This search goes through 8 crystals that contain mercury looking for a Fermi velocity of 6.276 ×10⁵ m/s within 0.200 ×10⁵ m/s. The Fermi velocity of each candidate comes from a separate PBEsol calculation in Quantum ESPRESSO. The structures used here were relaxed beforehand with PBE. The following table gives the mean atomic mass of each candidate, known before the search starts.

```
candidate,structure,mean atomic mass (u)
Hg2TeS,P4/mmm,140.2
Hg2TeSe,R-3m,151.9
Hg2SeS,R-3m,128.1
HgPt,P4/mmm,197.8
HgPd,P4/mmm,153.5
HgMoSbN,P3m1,108.1
HgPbTeSe,R3m,153.6
CdHgO2,P4/mmm,86.2
```

Among crystals that contain mercury, a higher mean atomic mass has mostly gone with a higher Fermi velocity in earlier results, and the search uses this to choose candidates.

For HgPt, the first candidate, we get 9.858 ×10⁵ m/s. We need to come down, so we try Hg2TeSe, whose mean atomic mass of 151.9 u is lower. The calculation gives 6.333 ×10⁵ m/s. Since the value is within the tolerance, this is the crystal the search was meant to find.